Choice of thickness of a hydrogen-capped film with (110) faces for a target band gap of SiGe (zinc blende)

Runs with PBEsol in CP2K 2026.2 determine at which thickness of a hydrogen-capped film with (110) faces the band gap of SiGe (zinc blende) comes to 1.00 eV, within 0.03 eV. The available settings are limited to 5.9, 7.9, 9.8 and 11.8 Å.

At 7.9 Å, the first run yields 1.26 eV.

The value is too high. With a single run the direction is unclear, so a second run is made at 5.9 Å. It gives 1.55 eV.

The wrong direction was taken. On the other side, 9.8 Å gives 1.10 eV.

The change went the right way but fell short, so the next run is at 11.8 Å, giving 1.00 eV.

This lies within the tolerance, and the search is complete.